The question addressed here is which pressure yields a lattice parameter c of 13.945 Å for As2Te2O (P4/nmm), within 0.030 Å. It is answered by PBE+D3(BJ) calculations in VASP. Only the settings 0, 2, 4 and 6 GPa could be sampled in the runs.

The initial run is performed at 0 GPa and gives 14.626 Å.

The last value was found to be too high. This points to the side of 4 GPa, because pressure usually shortens the lattice parameters, and a value of 14.134 Å was obtained with that setting.

A straight line through the last two results reaches the target at about 5.5 GPa. The nearest available setting, 6 GPa, gives 13.950 Å.

This is within the tolerance of the target, 13.945 Å, and the search was ended after three runs.